The task is to find, among 13 crystals of space group P-3m1 that contain oxygen, one with a net spin moment per atom of 0.36 μB to within 0.07 μB. Candidates are calculated one by one with PBEsol in VASP 6.6.1. The following table gives, for each candidate, the mean nearest-neighbour distance as found in earlier calculations.

| candidate | mean nearest-neighbour distance (Å) |
|---|---|
| Li2MnO2 | 1.997 |
| Eu2O3 | 2.313 |
| Pr2SO2 | 2.441 |
| Na2CuO2 | 2.194 |
| Mn2NiO3 | 2.118 |
| Nd2TeO2 | 2.487 |
| Na2NiGeO4 | 2.029 |
| Ba3SrRu2O9 | 2.141 |
| Ho2SeO2 | 2.392 |
| LaFeO3 | 2.172 |
| ScTiAl2O6 | 1.905 |
| CsVMo2O8 | 1.904 |
| Li4ZnFeO4 | 1.951 |

Among crystals of space group P-3m1 that contain oxygen, a larger mean nearest-neighbour distance has mostly gone with a larger net spin moment per atom in earlier results, and the choice is guided by this.

For Ho2SeO2, the first candidate, the net spin moment per atom comes out at 1.60 μB. With the result above the target, Mn2NiO3 follows, having a mean nearest-neighbour distance of 2.118 Å, which is smaller. Its result is 1.73 μB. Mn2NiO3 does not follow the expected tendency: its result moves away from the target, so factors other than the mean nearest-neighbour distance play a part. With the result above the target, CsVMo2O8 follows, having a mean nearest-neighbour distance of 1.904 Å, which is smaller. Its result is 0.17 μB. Linear estimation from the last two results points to a mean nearest-neighbour distance near 1.930 Å. Li4ZnFeO4, whose mean nearest-neighbour distance is 1.951 Å, is the closest left, and it gives 0.40 μB. With the target of 0.36 μB met within the tolerance, the search ends here, after four runs, with this crystal.